Search over pressure for a chosen Drude plasma energy of ZnNiCu2 (P4/mmm)

The aim is to find the pressure that brings the Drude plasma energy of ZnNiCu2 (P4/mmm) to 5.91 eV, with a tolerance of 0.01 eV. Runs were done with PBEsol in VASP. It should be kept in mind that calculations are possible at 0, 1.5, 3, 4.5 and 6 GPa and at no other settings.

Starting at 3 GPa, the result is 5.95 eV. As the result is too high and the direction is not yet clear from one point, 1.5 GPa was tried as well. This gives 5.92 eV. This falls within the tolerance, so the search is complete after two runs.